The question was which of 11 crystals that contain mercury had an effective electron mass of 0.152 mₑ, within 0.006 mₑ. The effective electron mass was calculated for one candidate at a time with LAK in VASP. Structural relaxation had been done beforehand with PBEsol. The band gap of each candidate, known from earlier calculations, was as follows.

```
candidate          band gap (eV)
MgHg2S3 (Pmn2_1)            0.89
Mg3HgTe3S (Pmm2)            1.78
Zn4HgSe2S3 (R3m)            1.67
Cd3HgTe2S2 (Cm)             0.60
ZnCdHgSe3 (Imm2)            0.90
Cd5HgTeSe5 (P3m1)           0.31
Mg3HgF8 (C2/m)              4.04
HgPbSe2 (P3m1)              0.79
Cd5HgTe6 (P3m1)             0.85
Cd5HgSeS5 (P3m1)            1.17
Cd4Hg3Te6Se (Cm)            0.47
```

Earlier results for crystals that contain mercury showed that those with a larger band gap mostly had a larger effective electron mass, and this guided the choice of candidates.

Zn4HgSe2S3 was calculated first. Its effective electron mass was 0.188 mₑ. To bring the value down, Cd5HgSeS5 was calculated next, its band gap being 1.17 eV and thus smaller. The result was 0.158 mₑ. This was the crystal sought, and the search ended after two runs.